This study addressed the biaxial strain in the (0001) plane required for a mean nearest-neighbour distance of 2.111 Å in InBP2 (R3m), within 0.001 Å. The mean nearest-neighbour distance was calculated with LDA using CP2K 2026.2. Only the settings -2, -1, 0, +1 and +2 % were available for the calculations.

At 0 %, the initial run resulted in 2.105 Å. The result was too low, so the next setting was taken on the side indicated by the relation that stretching a crystal usually moves its atoms apart. +1 % was then calculated, giving 2.111 Å. This met the target of 2.111 Å within the tolerance, completing the search after two runs.